# A chosen formation energy sought among crystals that contain hafnium

Calculations with PBEsol in Quantum ESPRESSO 7.5 were used to find, among 10 crystals that contain hafnium, one whose formation energy is -1.523 eV/atom, within 0.100 eV/atom. One candidate was calculated at a time. Listed below is the mean nearest-neighbour distance of each candidate, taken from earlier calculations.

| candidate | structure | mean nearest-neighbour distance (Å) |
|---|---|---|
| HfTi2 | C2/m | 2.9085 |
| Zr3HfN4 | P-6m2 | 2.2655 |
| ZrHfO4 | P2_1/m | 2.0693 |
| HfTi5N6 | C2/m | 2.0886 |
| MgHfAl4N6 | Cm | 1.9133 |
| HfAlTlAs2 | P-4m2 | 2.7247 |
| BaSc2HfO6 | I-42m | 2.1256 |
| Hf2Nb2VC5 | R3m | 2.2088 |
| Hf2CS | P6_3/mmc | 2.3635 |
| SrMgHfTiO6 | Pmm2 | 1.9928 |

In the search, use was made of earlier results for crystals that contain hafnium, which show that a higher formation energy is mostly found together with a larger mean nearest-neighbour distance.

The search was started with SrMgHfTiO6, which gave -3.120 eV/atom. Too low a result was obtained, and the next candidate, Hf2CS, was picked for its larger mean nearest-neighbour distance of 2.3635 Å. Its result is -1.462 eV/atom. This crystal is therefore the one that was looked for, and the search was ended there.